**Finding the biaxial strain in the (001) plane that gives BaCaTi2O6 (Fm-3m) a target strain normal to the plane**

This search looks for the biaxial strain in the (001) plane that brings the strain normal to the plane of BaCaTi2O6 (Fm-3m) to 1.4 %, to within 0.2 %, using rigid-ion Morse calculations in LAMMPS. The set of permitted settings is limited to -2.4, -1.2, +1.2 and +2.4 %.

A first calculation at +2.4 % gives -2.2 %.

+1.2 % is chosen next because the value is too low and a crystal that is stretched in a plane usually gets thinner across it. The calculation returns -1.2 %.

The last two runs define a straight line that meets the target at about -1.9 %. The nearest possible setting, -2.4 %, yields 2.6 %.

The linear estimate from the last two runs is about -1.3 %. The run at -1.2 %, the closest available setting, gives 1.3 %.

The search ends at -1.2 %, where the result of 1.3 % is within the tolerance.

For reference, the runs described above appear below in the order of execution.

| strain (%) | normal strain (%) |
|---|---|
| 2.4 | -2.2 |
| 1.2 | -1.2 |
| -2.4 | 2.6 |
| -1.2 | 1.3 |